Selecting among crystals of three elements by minimum direct gap

The aim is to find, among 10 crystals of three elements, one whose minimum direct gap equals 7.047 eV within 0.100 eV. Candidates are calculated one at a time with r2SCAN, using VASP. Structural relaxation had been carried out with PBE before the present calculations. For each candidate, the mean atomic mass is available in advance, as listed below.

\begin{tabular}{lr}
\hline
candidate & mean atomic mass (u) \\
\hline
YNbO4 (P-4m2) & 40.97 \\
HfSiC2 (P6\_3mc) & 57.65 \\
HfTiO4 (P2\_1/c) & 48.39 \\
TaNbO5 (Cmcm) & 50.55 \\
SiSn3O8 (R-3) & 42.68 \\
La3ScO6 (Amm2) & 55.77 \\
Ga3In5N8 (P-4) & 55.96 \\
Na5LiF6 (P-3m1) & 19.66 \\
CdPdO2 (Pmna) & 62.71 \\
LiRhO2 (Fd-3m) & 35.46 \\
\hline
\end{tabular}

Among crystals of three elements, a higher mean atomic mass mostly goes with a smaller minimum direct gap, according to earlier results. The search uses this trend.

1. As the first candidate, Ga3In5N8 has a minimum direct gap of 0.401 eV.
2. This is below the target, so a crystal with a lower mean atomic mass is next: Na5LiF6, with 19.66 u. It gives 7.055 eV.

This crystal meets the target, and no further candidates are examined.